Goal: among 11 crystals that contain rhodium, find one with a longitudinal speed of sound of 4.357 km/s (tolerance 0.070 km/s). Each candidate is calculated separately in UPET 0.3.1 at the PET-MAD-S 1.6 level. Listed here: volume per atom for every candidate, taken from earlier calculations.

\begin{tabular}{lrr}
\hline
candidate & structure & volume per atom (Å³) \\
\hline
PtRhMo6 & P4/mmm & 15.264 \\
NbV3Rh12 & Im-3m & 13.690 \\
PtRhIr2 & P4mm & 14.385 \\
AlRh & CsCl type & 13.241 \\
Hf3Rh3SiGe2 & P-6 & 16.059 \\
Al2CuRh & P3m1 & 13.964 \\
AlGaRh2 & P-3m1 & 13.345 \\
InRh & CsCl type & 16.498 \\
TiV3Rh12 & Im-3m & 13.543 \\
AlRh7 & Fm-3m & 13.619 \\
LiIn2Rh & Heusler & 16.834 \\
\hline
\end{tabular}

Earlier results for crystals that contain rhodium show that those with a larger volume per atom mostly have a lower longitudinal speed of sound. This guides the choice.

For LiIn2Rh, taken first, the longitudinal speed of sound is 4.200 km/s. The result lies below the target. The next candidate therefore has a smaller volume per atom: InRh, at 16.498 Å³, which gives 4.354 km/s. That matches. Search done after two runs.